The aim here is to find the strain along [001] under uniaxial stress at which the minimum direct gap of Ga5InAs3P3 (Pm) equals 0.44 eV to within 0.01 eV. The calculations use PBEsol as implemented in VASP. Calculations are available only at 0, +1, +2 and +3 %.

The search starts at +2 %, where the result is 0.50 eV. The value exceeds the target, but one run alone does not reveal the direction to go. A second run at +1 % gives 0.55 eV. A straight line through the previous two results crosses the target at about +3.2 %. Taking the nearest available setting, +3 %, yields 0.44 eV. With this result inside the tolerance, the search is complete.